Goal: find, among 14 crystals that contain nitrogen, a crystal with a transverse speed of sound of 3.9 km/s, within 0.1 km/s. We run PET-OMat-S in UPET on one candidate at a time. Here is the volume per atom of each candidate, from earlier calculations:

| candidate | volume per atom (Å³) |
|---|---|
| Nb5C2N3 (C2/m) | 11.28 |
| TiNb2CN2 (Amm2) | 10.90 |
| V3Cr2N5 (C2/m) | 8.76 |
| HfTiVN3 (Imm2) | 10.21 |
| Sc5VN6 (P-3m1) | 11.00 |
| Li12CrMoN8 (P-4m2) | 9.57 |
| Sc2AlGa2N5 (R3m) | 10.22 |
| Sc3B5N8 (C2) | 10.23 |
| ZrHfTiAlN (Pmma) | 16.16 |
| V2CN (P-6m2) | 10.42 |
| ZrHfN2 (P2/m) | 11.90 |
| Sc3AlGaN5 (Cm) | 10.66 |
| YIn2N3 (P-3m1) | 13.59 |
| Sc2GaIn2N5 (C2/m) | 11.84 |

Here's a helpful pattern: among crystals that contain nitrogen, the volume per atom and the transverse speed of sound tend to move in opposite directions. A larger volume per atom mostly means a lower transverse speed of sound.

The first candidate is Sc3AlGaN5, which gives 4.8 km/s.

Too high. Next is ZrHfN2, whose volume per atom is larger at 11.90 Å³, and it gives 3.6 km/s.

The linear estimate from the last two results says volume per atom should be about 11.59 Å³. We take Sc2GaIn2N5, with 11.84 Å³, the closest left, and get 4.0 km/s.

This crystal fits, and the search ends after three runs.